In this example we search 13 sheets that contain bismuth for one with an electron affinity of 4.562 eV, within 0.060 eV. Each candidate's electron affinity is calculated in turn with PBE in CP2K. Here is the mean nearest-neighbour distance of each candidate, as found in earlier calculations.

```
candidate,mean nearest-neighbour distance (Å)
BiTeCl,2.7706
YBiI6,3.0564
Bi3SbTe6,3.0049
BiClO,2.6104
LuBiI6,3.0214
SnBiSbTe4,3.1207
Bi4Sb2Se9,2.8922
BiSb3Te4SeS,2.9888
GeBiSbSe4,2.7513
GaGeBiSe4,2.6436
Bi4Sb2Te9,3.0984
PbBi2Te4,3.1657
LaBiI6,3.1422
```

We can use earlier results for sheets that contain bismuth here: those with a larger mean nearest-neighbour distance mostly have a smaller electron affinity, so this guides the choice. The first candidate is Bi4Sb2Se9. Its electron affinity comes out as 5.281 eV. Since the value is too high, we look for a larger mean nearest-neighbour distance. LaBiI6 has 3.1422 Å, and its result is 3.778 eV. A linear estimate from the last two results suggests a mean nearest-neighbour distance of about 3.0118 Å. Among those left, Bi3SbTe6 is nearest at 3.0049 Å. Its result is 4.315 eV. A straight line through the last two results puts the target at a mean nearest-neighbour distance of about 2.9417 Å. Of the crystals left, BiSb3Te4SeS comes nearest, with 2.9888 Å, and it gives 4.481 eV. It is worth pausing to see why we stop here. The guiding rule, together with what we have calculated, tells us that mean nearest-neighbour distance ought to lie between 2.8922 Å and 2.9888 Å. When we check the remaining candidates, none of them does. The best result we obtained was for BiSb3Te4SeS, at 4.481 eV, after four runs in all.